Locating the share of Cu replaced by Al at which Ni2Cu2N (P4/mmm) reaches a set lattice parameter a

We want the share of Cu replaced by Al at which Ni2Cu2N (P4/mmm) has a lattice parameter a of 3.822 Å, to within 0.001 Å. The runs use PET-OMat-S in UPET 0.3.1. The available settings are 0, 8.33, 12.5 and 25 %. There are no runs at any other setting.

The first run is at 8.33 % and gives 3.830 Å.

Too high, and one run alone gives no direction. At 12.5 % the result is 3.834 Å.

The result moved away from the target. So we try 0 % instead, on the opposite side: 3.822 Å.

Inside the tolerance. The search finishes after three runs.

All runs so far, in the sequence in which they were made, are collected below.

```
share replaced (%),a (Å)
8.33,3.830
12.5,3.834
0,3.822
```